# Search among crystals of three elements for a target band gap

The question is which of 10 crystals of three elements has a band gap of 1.79 eV, within 0.06 eV. The band gap is calculated with revPBE in FLEUR, one candidate at a time. Structures were not relaxed in this step. They had been relaxed beforehand with PBE+D3(BJ).

For each candidate, the mean atomic mass is already known. It is given below.

```
candidate  structure  mean atomic mass (u)
ZnSnO2          P4mm                  54.0
MoBiBr         P-6m2                 128.3
MoAsBr         P-6m2                  83.6
ZrTiSe4        P-3m1                  75.8
Mo2Se3S         P3m1                  76.8
ZrNCl           R-3m                  46.9
ReTeS            R3m                 115.3
Hf2Se3S        P-3m1                 104.3
WTeS             R3m                 114.5
HfSnSe4         P2/m                 102.2
```

Guide for the search: earlier results for crystals of three elements. In these, the band gap is mostly smaller where the mean atomic mass is higher. Run 1: HfSnSe4. Result: 0.00 eV. The result falls short. The search moves to a lower mean atomic mass. The candidate is ZrNCl, at 46.9 u. The result is 1.78 eV. Its value meets the target of 1.79 eV within the tolerance. The search stops with this crystal.